The task is to find the biaxial strain in the (100) plane that brings the strain normal to the plane of Cu2ZnSnSe4 (I-42m) to 2.0 %, within 0.2 %. Each run is a PET-OMat-S+D3(BJ) calculation in UPET. Only the settings -1.5, -0.75, +0.75 and +1.5 % are open to us.

The first run, at +1.5 %, gives -2.1 %. So far the value is too low. We know that a crystal that is stretched in a plane usually gets thinner across it. The search therefore moves to -0.75 %. The result is 1.0 %. Fitting a straight line to the last two runs gives about -1.48 %. So the next run is at -1.5 %. It gives 2.0 %. This falls within the tolerance. No further runs are needed.